The task was to determine the biaxial strain in the (001) plane that brings the mean nearest-neighbour distance of TiNbSn2O6 (I4mm) to 2.0036 Å within 0.0030 Å. I used PBEsol in VASP for this. Only the settings -1.5, 0, +1.5 and +3 % can be run, and no values in between.

The starting point was -1.5 %, where the result was 1.9914 Å. With the result too low, I relied on the fact that stretching a crystal usually moves its atoms apart. That points towards +1.5 %, which gave 2.0185 Å. On a straight line through the two latest runs, the target falls at about -0.1 %. The run at 0 %, the closest available, gave 2.0038 Å. As this is within the tolerance, no further runs were needed. The search took three runs in total.